### Finding the strain along [001] under uniaxial stress that gives ReW3S8 (Pmm2) the wanted transverse strain

The task is to find the strain along [001] under uniaxial stress that brings the transverse strain of ReW3S8 (Pmm2) to 0.41 %, within 0.05 %, using r2SCAN+D3(BJ)-ATM in the unnamed plane-wave code. The runs available to us cover -2.4, -1.2, +1.2 and +2.4 %, and nothing in between.

First we try −2.4 %, which gives 0.52 %. We are too high at this point. The physics helps here: a crystal that is stretched in one direction usually shrinks across it. So we move to −1.2 %, and that gives 0.25 %. Between −2.4 % and −1.2 % the result crosses 0.41 %, but those are neighbouring settings and neither lands within the tolerance. We stop here. The best we have is −2.4 %, giving 0.52 %, and a linear estimate puts the crossing at about −1.9 %.